A crystal with a target maximum zone-centre phonon frequency without LO shift among crystals with the half-Heusler structure

To find which of 12 crystals with the half-Heusler structure comes within 5.00 cm⁻¹ of a maximum zone-centre phonon frequency without LO shift of 119.35 cm⁻¹, I ran PBE in VASP for one candidate at a time. For each candidate, the volume per atom is known from previous calculations:

| candidate | volume per atom (Å³) |
|---|---|
| ScPdSb | 21.639 |
| LiMgAs | 19.897 |
| TiPtSn | 20.142 |
| YPdGe | 22.151 |
| MgNiBi | 20.595 |
| NiRuSi | 13.966 |
| DyPtBi | 25.962 |
| TiFeP | 13.735 |
| ScPtSb | 21.756 |
| ZrPdSn | 21.758 |
| GaAuSi | 18.908 |
| AlInAu | 21.510 |

Among crystals with the half-Heusler structure, a larger volume per atom has mostly gone with a lower maximum zone-centre phonon frequency without LO shift in earlier results. That guided the choice here. The search begins with MgNiBi, whose maximum zone-centre phonon frequency without LO shift is 214.99 cm⁻¹. Since the value is too high, the next choice is YPdGe, whose volume per atom is larger at 22.151 Å³. The result is 172.53 cm⁻¹. The value is too high, so a larger volume per atom is needed. DyPtBi, at 25.962 Å³, gives 121.30 cm⁻¹. So this crystal is the one that was wanted, and no further candidates need to be checked.